Candidates among crystals that contain magnesium for a required formation energy

A formation energy of -0.7699 eV/atom, within 0.0900 eV/atom, was sought among 11 crystals that contain magnesium by calculating one candidate at a time with SevenNet-0 in SevenNet.

Each candidate's mean atomic mass, known beforehand, is shown below.

| candidate | mean atomic mass (u) |
|---|---|
| MgZnF4 (I4_1/amd) | 27.6 |
| MgHfO3 (R-3) | 50.2 |
| Mg3Ti2O7 (Cmc2_1) | 23.4 |
| MgZnO2 (I-42d) | 30.4 |
| MgIn2S4 (spinel) | 54.6 |
| YMgIr (Imma) | 101.8 |
| Mg2SiSnO6 (R3) | 29.1 |
| Mg7HgTe2S6 (P3m1) | 51.1 |
| Mg2SiSnN4 (P2_1) | 31.4 |
| MgZnO2 (R3m) | 30.4 |
| Mg2Pb (antifluorite) | 85.3 |

In the search, use was made of the tendency, seen in earlier results for crystals that contain magnesium, of a higher mean atomic mass to go mostly with a higher formation energy.

First, MgHfO3 was calculated, yielding a formation energy of -3.2128 eV/atom.

This result is too low, so a candidate with a higher mean atomic mass was taken next: YMgIr, with a mean atomic mass of 101.8 u. It gave -0.5320 eV/atom.

This result is too high, so a candidate with a lower mean atomic mass was taken next: Mg2Pb, with a mean atomic mass of 85.3 u. It gave -0.0510 eV/atom.

For Mg2Pb, the value departed from the target, showing that the mean atomic mass is not all that matters. The search went on. A crystal with a lower mean atomic mass was needed after this high value, and MgIn2S4, at 54.6 u, was calculated, giving -0.7948 eV/atom.

The result matches the target of -0.7699 eV/atom, and the search among the crystals was ended.